# Selecting one of the films that contain aluminium by its ionisation energy

This search goes through 9 films that contain aluminium to find an ionisation energy of 4.786 eV within 0.030 eV. The calculations use PBEsol in VASP, one candidate at a time.

Previous calculations give the band gap of all candidates. They are shown in the following table.

| candidate | crystal structure | film | band gap (eV) |
|---|---|---|---|
| Al5As3P2(010) | Cm | 7.9 Å | 1.1 |
| AlTlAsP(11-20) | P3m1 | 8.2 Å | 1.0 |
| Al2In2As3P(010) | Cm | 10.3 Å | 0.8 |
| Al3Sb2P(100) | Imm2 | 4.2 Å | 1.6 |
| AlBP2(11-20) | P3m1 | 10.5 Å | 0.6 |
| Al2GaAs3(100) | Imm2 | 4.0 Å | 1.7 |
| Al6SeC3S2(10-10) | – | 10 Å, Al at the surface | 1.5 |
| AlGa3O6(0001) | – | 9 Å, Al at the surface | 3.1 |
| AlAs(11-20) | wurtzite | 12.0 Å | 1.5 |

We rely on a trend found in earlier results for films that contain aluminium. A larger band gap there mostly comes with a higher ionisation energy. This trend informs which candidate to try. Candidate 1 is Al5As3P2(010). Its ionisation energy is 5.537 eV. Too high a result calls for a smaller band gap. The candidate Al2In2As3P(010), at 0.8 eV, gives 5.182 eV. This result is too high, so the next candidate should have a smaller band gap. It is AlBP2(11-20), with a band gap of 0.6 eV, and gives 4.807 eV. The crystal therefore meets the target. No further candidates were examined.